The target is a minimum direct gap of 3.520 eV for GaP (zinc blende), with a tolerance of 0.020 eV. The setting to be varied is the biaxial strain in the (001) plane. All runs use PBEsol0 in VASP. The geometries were not relaxed with the same method. They had been relaxed with PBEsol in advance. Only the settings -1.5, -0.75, 0, +0.75 and +1.5 % can be computed. Values between them are not available.

The first run, at 0 %, gives 3.483 eV. The value is below the target. The direction to move is not yet known, so we try +0.75 %. The result is 3.350 eV.

This step took us in the wrong direction. A run at -0.75 %, on the other side, gives 3.533 eV. This lies within the tolerance of the target, so the search ends.